We searched 12 crystals of space group Cmmm for a crystal whose formation energy equals -0.4917 eV/atom to within 0.1000 eV/atom, calculating one candidate at a time with MACE-MPA-0 in MACE. For each candidate, the mean nearest-neighbour distance was already available from earlier calculations and is listed here.

| candidate | mean nearest-neighbour distance (Å) |
|---|---|
| YCoNi4 | 2.48 |
| CuAu3 | 2.86 |
| ZnCu3O4 | 2.02 |
| Si3GeO8 | 1.79 |
| CaZnAl8Co2 | 2.50 |
| VWSe4 | 2.48 |
| Ti2NbN3 | 2.12 |
| HfSn3Se8 | 2.77 |
| Ca3Ti2SnO9 | 2.07 |
| Ni5Si3 | 2.36 |
| Sr3ZrHf2O9 | 2.23 |
| Al6NiPt2Ru3 | 2.57 |

Earlier results for crystals of space group Cmmm had shown a tendency for those with a larger mean nearest-neighbour distance to have a higher formation energy as well, and the search made use of this.

The initial candidate, YCoNi4, gave a formation energy of -0.2600 eV/atom. The value was above the target. A crystal with a smaller mean nearest-neighbour distance, Ni5Si3 at 2.36 Å, was calculated next and yielded -0.4911 eV/atom. This crystal was therefore the one sought, and the search ended.